# Tuning the minimum direct gap of Zr3HfO8 (C2/m) through the strain along [010] under uniaxial stress

Sought is the strain along [010] under uniaxial stress at which Zr3HfO8 (C2/m) has a minimum direct gap of 3.57 eV (within 0.01 eV). Calculations with PBEsol in Quantum ESPRESSO are used for this. Runs may be carried out at -4.5, -3, -1.5 and 0 %, and at no other settings.

A starting run at 0 % yields 3.65 eV.

Too high a value was returned by the first run, made at an extreme setting. This left settings on a single side, of which -3 % was taken next. It gave 3.57 eV.

Since the tolerance is satisfied, the search stops at this point, after two runs.